## Search among crystals of space group I-4m2 for a given band gap

Among 11 crystals of space group I-4m2, a crystal with a band gap of 0.25 eV ± 0.06 eV is sought. Candidates are calculated one by one with revPBE+D3(BJ) in CP2K.

Known mean atomic mass of the candidates:

```
candidate	mean atomic mass (u)
Ga4InSb5	100
Ga4InN5	46
Hg5TeSe4	145
Cd2PbSe2S	104
Ga4InAs5	77
GeSnO4	43
Mg5TeSe4	57
Ga4InP5	55
Zn2HgTe2Se	111
Zn5TeSe4	77
Ge2CO2	38
```

For crystals of space group I-4m2, earlier results indicate that the band gap is mostly smaller when the mean atomic mass is higher. This is used to select candidates. Run 1: Hg5TeSe4, band gap 0.00 eV. Since the result falls short of the target, the search turns to Zn2HgTe2Se, whose mean atomic mass is lower, at 111 u. Its result is 0.29 eV. This is within the tolerance of the target, so this crystal is the one sought.